At which biaxial strain in the (0001) plane does the volume per atom of AlIn2Sb2As (P3m1) come to 31.98 Å³, to within 0.07 Å³? We answer this question with r2SCAN+rVV10 calculations in VASP. The search is restricted to the settings at which runs can be performed, namely 0, +1, +2 and +3 %.

The calculation at +1 %, our starting point, gives 31.13 Å³. We know from physics that stretching a crystal usually gives it more volume. With the present value too low, the appropriate next setting is +2 %, and the calculation there gives 31.55 Å³. A linear estimate from the last two results places the target near +3.0 %. We therefore run at +3 %, the nearest setting available, and obtain 32.00 Å³. This lies within the tolerance of the target, and the search ends here after three runs.